## Selecting one of the crystals that contain selenium by its formation energy

The search looks among 16 crystals that contain selenium for one with a formation energy of −0.4048 eV/atom, within 0.0100 eV/atom. Each candidate is calculated in turn with PBE+D3 in VASP.

The following table shows the mean nearest-neighbour distance for each candidate, taken from earlier calculations.

```
candidate          mean nearest-neighbour distance (Å)
Cd3Hg3Se5S (P3m1)                               2.6341
Al4TeSe2S (P3m1)                                2.4795
LiAsSe2 (Cc)                                    2.4772
In4TeSeS2 (P3m1)                                2.6566
GaInSe2 (P6_3mc)                                2.5763
LiAsSe2 (P4/mmm)                                2.6424
Al2SeS (R3m)                                    2.3889
Ga4TeSeS2 (P3m1)                                2.4485
ZnSe (rock salt)                                2.6569
SnSeS (P3m1)                                    2.6477
Al4TeSeS2 (P3m1)                                2.4458
Ga3InSe4 (P3m1)                                 2.5188
Na2Se3 (Cmc2_1)                                 2.6910
In2SeS (P-6m2)                                  2.6029
ZnSe (NiAs type)                                2.6667
Ga4Te2SeS (P3m1)                                2.5014
```

Earlier results for crystals that contain selenium suggest a rule. A larger mean nearest-neighbour distance mostly comes with a higher formation energy. Candidates were chosen with this in mind.

The first calculation, for Ga4TeSeS2, gives −0.5508 eV/atom. The result is below the target. So the next candidate has a larger mean nearest-neighbour distance: GaInSe2, at 2.5763 Å. It gives −0.5429 eV/atom. This is too low. A crystal with a larger mean nearest-neighbour distance is next. This is ZnSe (NiAs type), with a mean nearest-neighbour distance of 2.6667 Å. It gives −0.4104 eV/atom. This crystal is therefore the one sought.